At which strain along [100] under uniaxial stress does the effective hole mass of Al2Ga3InN6 (Cm) reach 0.588 mₑ, within 0.003 mₑ? We answer this with PBEsol calculations in VASP. Runs can be carried out only at -2, -1, 0, +1 and +2 %, with no intermediate settings.

We start at +1 % and obtain 0.530 mₑ. With the result below the target and only one point available, a run at 0 % tests the direction. It returns 0.548 mₑ. A straight line through the last two runs reaches the target at about −2.2 %. The nearest available setting, −2 %, gives 0.596 mₑ. The target lies between the results at −2 % and 0 %, so −1 % is next. It gives 0.589 mₑ. After four runs, −1 % satisfies the target with a value of 0.589 mₑ.